This report covers a search among 12 crystals that contain palladium for a maximum zone-centre phonon frequency without LO shift of 231 cm⁻¹ within 7 cm⁻¹. Each candidate is calculated separately with PBEsol in VASP 6.6.1. The known mean atomic mass of each candidate is listed below.

| candidate | structure | mean atomic mass (u) |
|---|---|---|
| Rb2PdBr4 | P4/mmm | 85.28 |
| TiPdSi | half-Heusler | 60.79 |
| PdIrSi2 | Pmm2 | 88.70 |
| HfAlPd2 | Heusler | 104.58 |
| K2PdBr4 | P4/mmm | 72.03 |
| LaPd3 | Cu3Au type | 114.54 |
| MgPd3 | Cu3Au type | 85.89 |
| Cs2PdBr4 | P4/mmm | 98.84 |
| PdRh | P4/mmm | 104.66 |
| SrPd2BiP | I4mm | 108.08 |
| ZrPdSi | Pnma | 75.24 |
| AuPdSnSb | P3m1 | 135.97 |

For crystals that contain palladium, earlier results link a higher mean atomic mass to a mostly lower maximum zone-centre phonon frequency without LO shift. The next candidate is chosen on that basis.

Run 1: MgPd3, 268 cm⁻¹. This is too high, so a crystal with a higher mean atomic mass is next: HfAlPd2, with 104.58 u. It gives 242 cm⁻¹. Linear estimate from the last two points: mean atomic mass about 112.49 u. The closest remaining candidate is LaPd3, at 114.54 u, which yields 160 cm⁻¹. Fitting a straight line to the last two results gives a mean atomic mass near 105.92 u. PdRh, with 104.66 u, is closest among those left and returns 233 cm⁻¹. This is the crystal that was looked for, and the search ends.